At what biaxial strain in the (0001) plane does the density of Li2TaNbS6 (R3) reach 4.198 g/cm³, within 0.010 g/cm³? Calculations with PBE in VASP 6.6.1 answer this. The available settings are -2, -1, 0, +1 and +2 %. No others can be computed.

The first run, at 0 %, gives 4.092 g/cm³. The result is too low, and stretching a crystal usually lowers its density. So -2 % is the next setting. It yields 4.198 g/cm³. This meets the target, 4.198 g/cm³, within the tolerance. The search took two runs.